**Locating the thickness of a film with (10-10) faces at which BN (wurtzite) reaches a target surface energy**

Calculations with PET-OMAD-S in UPET 0.3.1 determine at which thickness of a film with (10-10) faces the surface energy of BN (wurtzite) comes to 0.287 J/m² within 0.040 J/m². The available settings are limited to 4.4, 6.6, 8.9 and 11.1 Å.

A first run at 8.9 Å gives a value of 2.271 J/m². The result lies above the target, so we probe 6.6 Å to see which way the value moves. This run gives 0.291 J/m². This satisfies the tolerance, and the search concludes.